**Finding the pressure that gives ZnSe (zinc blende) a chosen lattice parameter a**

Our goal: tune the pressure until the lattice parameter a of ZnSe (zinc blende) comes to 5.708 Å, to within 0.003 Å. Each run is a PET-OMat-S calculation done in UPET. The list of possible settings is short: 0, 0.5, 1, 1.5 and 2 GPa. Nothing outside that list can be run.

The first run is at 1.5 GPa, and it gives 5.691 Å. Here the physics tells us where to go: pressure usually shortens the lattice parameters. Our value is too low, so we step to 0.5 GPa and get 5.723 Å. Putting a straight line through the last two results puts the target at roughly 0.97 GPa. The closest setting is 1 GPa, and there we get 5.707 Å. Close enough, so no further runs are needed.